The question was which of 10 crystals that contain calcium had a minimum direct gap of 0.884 eV, within 0.100 eV. The minimum direct gap was calculated with PBE in Quantum ESPRESSO, one candidate at a time. Previous calculations supplied the formation energy of all candidates, which are set out in the following table.

```
candidate   structure  formation energy (eV/atom)
Ca4AsPI2         C2/m                     −1.4782
CaSc2HfO6          R3                     −3.4312
CaZn3Te4         Amm2                     −0.6172
BaCaLuAsO6   P4_2/mmc                     −2.5434
CaMgPI            R3m                     −1.1661
Ca2Hf3PbO9     P4/mmm                     −2.9980
CaBe3O4          Amm2                     −2.4658
CaZn3Se4         Amm2                     −0.9003
CaGaGeH          P3m1                     −0.4348
CaZn3O4          Amm2                     −1.7178
```

The selection was guided by earlier results for crystals that contain calcium, in which the minimum direct gap was mostly smaller where the formation energy was higher. The first candidate was Ca2Hf3PbO9, whose minimum direct gap came out at 2.973 eV. This was too high, so a crystal with a higher formation energy was taken next: CaMgPI, whose formation energy was −1.1661 eV/atom. It gave 2.344 eV. The result exceeded the target, and a candidate with a higher formation energy was chosen, CaGaGeH at −0.4348 eV/atom. This gave 0.814 eV. It was thus the crystal that had been looked for, with a result matching the target of 0.884 eV.